The question addressed here is which pressure yields a volume per atom of 22.94 Å³ for ZrSe2 (CdI2 type), within 0.05 Å³. It is answered by LDA calculations in SIESTA. Runs are possible at 0, 0.5, 1 and 2 GPa only, and no other settings were considered.

The search is started at 0 GPa, which yields 23.49 Å³. The last value was found to be too high. This points to the side of 0.5 GPa, because pressure lowers the volume per atom, and a value of 23.20 Å³ was obtained with that setting.

A linear estimate from the last two runs places the target at about 0.95 GPa. The calculation is therefore performed at 1 GPa, the closest available setting, and yields 22.94 Å³. This result meets the target within the tolerance. The search was accordingly concluded, three runs having been made in all.